## The pressure that gives Sn (bcc) a chosen lattice parameter a

This entry finds the pressure at which the lattice parameter a of Sn (bcc) reaches 3.736 Å, within 0.005 Å. Calculations with r2SCAN in VASP supply each value. Runs are possible at 0, 1.5, 3 and 4.5 GPa only.

Starting at 0 GPa, the calculation gives 3.774 Å. The current value is too high. It is known that pressure usually shortens the lattice parameters. This points the search to 3 GPa, and the run there gives 3.709 Å. The last two runs, joined by a straight line, point to about 1.8 GPa. The search takes 1.5 GPa, the nearest available, and obtains 3.739 Å. This meets the target of 3.736 Å within the tolerance, so no further run follows.